For Li3Sb (Fm-3m), which shear strain between [001] and [110] brings the mean nearest-neighbour distance to 2.778 Å, within 0.004 Å? We calculate it with r2SCAN, using VASP. The available runs are at 0, +1.8, +3.6 and +5.4 % only.

We start at 0 % and get 2.828 Å.

The first run used an end of the available range and gave a value above the target. Only settings on one side remain, so +3.6 % is run next. It gives 2.779 Å.

The result matches 2.778 Å within the tolerance, which ends the search after two runs.